### Finding the strain along [100] under uniaxial stress at which Mg5ZnO6 (C2/m) has a desired volume per atom

The aim was to find the strain along [100] under uniaxial stress at which Mg5ZnO6 (C2/m) attained a volume per atom of 9.65 Å³ within 0.01 Å³. Calculations were performed with CHGNet 0.3.0 in the chgnet package. Only the settings -3.6, -2.4, -1.2 and 0 % were available for the calculations.

At 0 %, the initial run resulted in 9.73 Å³.

The result was too high, so the next setting was taken on the side indicated by the relation that stretching a crystal usually gives it more volume. -1.2 % was then calculated, giving 9.69 Å³.

A linear estimate based on the last two runs gave about -2.4 %, and the next calculation was made at the nearest setting, -2.4 %. It gave 9.65 Å³.

This value fell within the tolerance, so the search was concluded after three runs.